Using LDA in VASP, we look for the biaxial strain in the (001) plane that brings the density of states near the Fermi level of CoNiPt2 (Pmmm) to 1.37 states/eV per atom, within 0.01 states/eV per atom. For the structures, we used geometries relaxed with PBEsol. We can run calculations at -4.5, -3, -1.5 and 0 % and at no other settings.

We start at 0 %, which gives 1.30 states/eV per atom. The first setting tried sits at the edge of the range, and the result was too low. Only settings on one side are left to try. -1.5 % comes next and yields 1.32 states/eV per atom. The linear estimate based on the last two results is about -5.2 %, so the next run is at -4.5 %, the nearest available setting. It gives 1.42 states/eV per atom. A linear estimate from the last two runs gives about -3.0 %. The nearest setting we can use is -3 %, and it yields 1.36 states/eV per atom. That is close enough to the target of 1.37 states/eV per atom, and the search stops after four runs.